Target formation energy among crystals that contain zirconium

The question here is which of the 9 crystals that contain zirconium comes to a formation energy of -2.795 eV/atom, to within 0.100 eV/atom. Calculations are done one candidate at a time, with r2SCAN in the unnamed plane-wave code. The candidates and their volumes per atom, as obtained in earlier calculations, are as follows:

```
candidate    structure  volume per atom (Å³)
ZrHfTi3MoN6         Cm                 10.43
ZrNb3Al2C2        P3m1                 15.16
Sr3ZrSn2O9       P-3m1                 13.67
MgZr2O5           Cmcm                 13.48
ZrVWC2             R3m                 12.23
Zr2Si3Ge5        I-4m2                 24.33
ZrSi3O8           Cmmm                  9.01
BaZrAl2O6          R32                 10.85
ZrHfC              R3m                 16.82
```

For crystals that contain zirconium, earlier results link a larger volume per atom to a higher formation energy in most cases, so candidates were chosen with this in mind. First candidate: BaZrAl2O6, -3.153 eV/atom. The value is below the target, so MgZr2O5 is chosen for its larger volume per atom of 13.48 Å³. Its result is -3.499 eV/atom. The rule of thumb fails for MgZr2O5: its result is further from the target than before. Volume per atom therefore cannot be the only factor, and the search continues. With the result too low, the next choice is ZrNb3Al2C2, which has a larger volume per atom (15.16 Å³). The calculation gives -0.661 eV/atom. On a linear estimate the target corresponds to a volume per atom of about 13.90 Å³. Among those left, Sr3ZrSn2O9 lies closest with 13.67 Å³. Its result is -2.834 eV/atom. That matches -2.795 eV/atom closely enough, so the search stops after four runs.